Finding the thickness of a film with (11-20) faces that gives GaAlAs2 (R3m) the ionisation energy we want

The question was at which thickness of a film with (11-20) faces the ionisation energy of GaAlAs2 (R3m) reaches 4.918 eV, within 0.010 eV. I answered it with revPBE+D3(BJ) calculations in SIESTA 5.4.2. Relaxation of the structures was done earlier, with LDA. The setup allows runs at 4, 6, 8 and 10 Å, but not at any other setting.

The run at 6 Å came first, with 4.970 eV. Since the value was too high and a single run gives no direction, I tried 4 Å next and got 5.194 eV. The step moved away from the target, so the next run was at 10 Å, on the other side, giving 4.924 eV. Since that falls inside the tolerance, no further runs were needed. In total it took three runs.